We search 14 gold-doped crystals for a substitution energy of 2.37 eV, within 0.10 eV. The calculations use PBEsol in VASP. One candidate is done at a time.

The table lists the distance to the site's neighbours of each candidate. The values come from earlier calculations.

<table>
<tr><th>candidate</th><th>crystal structure</th><th>defect</th><th>mean distance to neighbours (Å)</th></tr>
<tr><td>Mg2Cd3Ag3</td><td>P-6m2</td><td>Au-doped, cell of 24 atoms</td><td>2.924</td></tr>
<tr><td>Zr2Ag</td><td>I4/mmm</td><td>Au-doped, cell of 27 atoms</td><td>3.068</td></tr>
<tr><td>Ni</td><td>fcc</td><td>Au-doped, cell of 27 atoms</td><td>2.523</td></tr>
<tr><td>PdPtSi</td><td>I-4m2</td><td>Au-doped, cell of 24 atoms</td><td>2.511</td></tr>
<tr><td>CdS</td><td>wurtzite</td><td>Au-doped, cell of 36 atoms</td><td>2.475</td></tr>
<tr><td>Cu</td><td>hcp</td><td>Au-doped, cell of 36 atoms</td><td>2.588</td></tr>
<tr><td>ZnGaTlO4</td><td>R3m</td><td>Au-doped, cell of 28 atoms</td><td>2.160</td></tr>
<tr><td>Pt2Si</td><td>I4/mmm</td><td>Au-doped, cell of 24 atoms</td><td>2.723</td></tr>
<tr><td>Al2Cu</td><td>P-3m1</td><td>Au-doped, +2% biaxial strain in the (0001) plane, cell of 27 atoms</td><td>2.777</td></tr>
<tr><td>In3Ni2</td><td>P-3m1</td><td>Au-doped, cell of 30 atoms</td><td>2.836</td></tr>
<tr><td>CdZnS2</td><td>R3m</td><td>Au-doped, cell of 28 atoms</td><td>2.470</td></tr>
<tr><td>CoNiSi4</td><td>P4/mmm</td><td>Au-doped, cell of 24 atoms</td><td>2.487</td></tr>
<tr><td>Al4NiPtIrRu</td><td>Pmmm</td><td>Au-doped, cell of 32 atoms</td><td>2.813</td></tr>
<tr><td>Ga5Pd</td><td>I4/mcm</td><td>Au-doped, cell of 24 atoms</td><td>2.712</td></tr>
</table>

Among gold-doped crystals, earlier results link the two properties. When the distance to the site's neighbours is larger, the substitution energy is mostly lower. The choice follows this.

The first candidate is Au-doped Al2Cu. Its substitution energy comes out at −0.58 eV. Too low. Next comes a crystal with a smaller distance to the site's neighbours, Au-doped CdZnS2 (2.470 Å). Result: 2.54 eV. Linear estimate from the last two results: a distance to the site's neighbours of about 2.487 Å. The nearest remaining candidate is Au-doped CoNiSi4 (2.487 Å). Result: 2.29 eV. The result is within the tolerance. The search ends with this crystal.